Target: lattice parameter c of BaSi (Cmcm) equal to 4.1276 Å, tolerance 0.0020 Å. Variable: pressure. Method: SevenNet-l3i5. Program: SevenNet 0.13.0. Runs are available only at the following settings: 0, 0.5, 1 and 1.5 GPa.

At 0 GPa, the calculated value is 4.1444 Å.

The current result is too high. It is known that pressure usually shortens the lattice parameters. Accordingly, 0.5 GPa is chosen next. Result: 4.1284 Å. The tolerance is met. No further runs are made.